**Biaxial strain in the (111) plane required for a target band gap in K2ReBr6 (Fm-3m)**

The biaxial strain in the (111) plane at which the band gap of K2ReBr6 (Fm-3m) reaches 2.528 eV, within 0.004 eV, is sought by calculations with HSE06@PBE in GPAW 26.7.0. The crystal structures had been relaxed beforehand with PBE. Calculations can be carried out at -2, -1, 0, +1 and +2 % and at no other settings.

The first run, at 0 %, gives 2.552 eV. The value lies above the target. To establish the direction, a further run is made at +2 %, which gives 2.588 eV.

From a straight line through the two most recent results, the target is expected near -1.3 %. At -1 %, the closest available setting, 2.529 eV is obtained. This lies within the tolerance of the target, and the search is stopped here.